The aim was to identify the biaxial strain in the (0001) plane at which HfTa4W2C7 (R3m) has a density of 14.47 g/cm³, within 0.03 g/cm³. To this end, PBEsol calculations were carried out with VASP. Only the settings -1.5, -0.75, 0, +0.75 and +1.5 % could be sampled in the calculations.

The search was started at 0 %, where 14.74 g/cm³ was found. The value obtained so far was too high. Since stretching a crystal usually lowers its density, the search moved to +0.75 %, which gave 14.61 g/cm³. A linear estimate based on the last two results places the target near +1.56 %. The closest available setting is +1.5 %, at which 14.48 g/cm³ was obtained. With this value, the target is reproduced within the tolerance, and the search was terminated.